Among 8 films that contain arsenic, we seek one whose electron affinity equals 4.288 eV within 0.040 eV. The electron affinity is computed with PBE+D3(BJ) in PySCF 2.15.1, for a single candidate per run. The calculations used structures that had first been relaxed with PBEsol. The table below lists the band gap of each candidate, known from earlier calculations.

```
candidate        crystal structure                    film  band gap (eV)
In3SbAsP(11-20)               P3m1                   4.4 Å           1.48
InAs(110)                        –  9 Å, As at the surface           0.89
Al2B3As5(11-20)                R3m                   7.2 Å           0.64
In2SbAs(110)                     –  9 Å, Sb at the surface           0.65
In2AsP(110)                      –   9 Å, P at the surface           0.94
In2AsN(110)                      –   9 Å, N at the surface           0.16
AsP(11-20)                     R3m                   9.1 Å           0.22
Al2AsP(010)                 Pmc2_1                  13.6 Å           1.38
```

Among films that contain arsenic, a larger band gap mostly goes with a smaller electron affinity, as earlier results show. We use this to choose which candidate to calculate. For In2AsN(110), the first candidate, the electron affinity is 4.668 eV. The value exceeds the target. A candidate with a larger band gap is In2SbAs(110) (0.65 eV), and its result is 3.739 eV. From a linear estimate through the two most recent results, the target should lie at a band gap of about 0.36 eV. The next candidate is AsP(11-20), with 0.22 eV, and it gives 4.691 eV. Since we are above the target, we move to a larger band gap. Al2B3As5(11-20), at 0.64 eV, gives 4.316 eV. That meets the target of 4.288 eV, so the search stops with this crystal.